At which pressure does the volume per atom of ZnSnO3 (R32) come to 11.394 Å³, within 0.020 Å³? This is determined by calculations with PBEsol in the unnamed code. The search is confined to 0, 2.5, 5 and 7.5 GPa, since runs are possible at these settings only.

The first run, at 7.5 GPa, gives 10.938 Å³. The result so far is too low, and pressure lowers the volume per atom. On that basis the search continues with 2.5 GPa, which returns 11.227 Å³.

A straight line through the last two runs reaches the target at about −0.4 GPa. The nearest available setting, 0 GPa, gives 11.388 Å³. This is within tolerance of the target, and the search ends.